A search among films that contain cadmium for a given surface energy

The goal is a surface energy of 0.57 J/m², within 0.02 J/m², among 10 films that contain cadmium. The candidates are calculated one by one with r2SCAN in the unnamed code. Below is the mean nearest-neighbour distance of every candidate as obtained in earlier calculations.

| candidate | crystal structure | film | mean nearest-neighbour distance (Å) |
|---|---|---|---|
| MgCd2O3(11-20) | P3m1 | 8.7 Å | 2.033 |
| CdTe(10-10) | wurtzite | 12.1 Å | 2.788 |
| Cd4HgTe4Se(100) | Imm2 | 9.1 Å | 2.722 |
| Cd3SeS2(11-20) | P-3m1 | 5.8 Å | 2.696 |
| Cd5SeS4(11-20) | R3m | 6.2 Å | 2.499 |
| ZnCdTe2(010) | Cm | 6.6 Å | 2.658 |
| InCdSbS(11-20) | R3m | 11.0 Å | 2.594 |
| Cd3Hg2Se2S3(11-20) | R3m | 4.3 Å | 2.493 |
| MgCdSeS(11-20) | P3m1 | 16.7 Å | 2.481 |
| ZnCdO2(110) | P4/mmm | 11.5 Å | 2.179 |

For films that contain cadmium, earlier results suggest that the mean nearest-neighbour distance and the surface energy mostly move in opposite directions, so those with a larger mean nearest-neighbour distance tend to have a lower surface energy. This guides the choice. Starting with ZnCdTe2(010), the surface energy is 0.30 J/m². Below target. The next choice is MgCdSeS(11-20), with a smaller mean nearest-neighbour distance of 2.481 Å. Its result is 0.46 J/m². Because the result is too low, we choose ZnCdO2(110) next, whose mean nearest-neighbour distance of 2.179 Å is smaller. Its value is 0.58 J/m². This crystal meets the tolerance, and the search closes after three runs.